**Finding the strain along [1-100] under uniaxial stress that gives WMoTeSe3 (P3m1) the wanted minimum direct gap**

For WMoTeSe3 (P3m1), I look for the strain along [1-100] under uniaxial stress that brings the minimum direct gap to 1.065 eV, with a tolerance of 0.008 eV. Each run is a PBE+D3(BJ) calculation in VASP 6.6.1. I can only run the calculation at the following settings: -2.25, -1.5, -0.75 and 0 %.

My first run is at 0 %. The result is 0.972 eV. My first run used a setting at the end of the range, and its value came out too low. Only settings on one side remain, so I try −1.5 % next, which gives 1.048 eV. The direction was right and the step too small. At −2.25 %, further on, the value is 1.089 eV. Neither −2.25 % nor −1.5 % gives a result within the tolerance, although the target of 1.065 eV lies between them and no setting is available in between. The closest is −1.5 % with 1.048 eV. Interpolating linearly, I estimate that the target is reached at about −1.81 %.

The table below lists all the runs I have just described, in the order in which I made them.

```
strain (%)  minimum direct gap (eV)
0                             0.972
−1.5                          1.048
−2.25                         1.089
```